### Finding the pressure for a set lattice parameter b in Au2SiP2 (Cmcm)

This entry finds the pressure at which the lattice parameter b of Au2SiP2 (Cmcm) reaches 11.225 Å, within 0.008 Å. Calculations with PBE in the unnamed code supply each value. Runs are possible at 0, 1.5, 3 and 4.5 GPa only.

At 0 GPa, the first calculation gives 11.289 Å.
The current value is too high. It is known that pressure usually shortens the lattice parameters. This points the search to 3 GPa, and the run there gives 11.179 Å.
A linear estimate from the last two runs puts the target near 1.7 GPa. The run at 1.5 GPa, the closest setting available, gives 11.231 Å.
This lies within the tolerance, so the search stops here.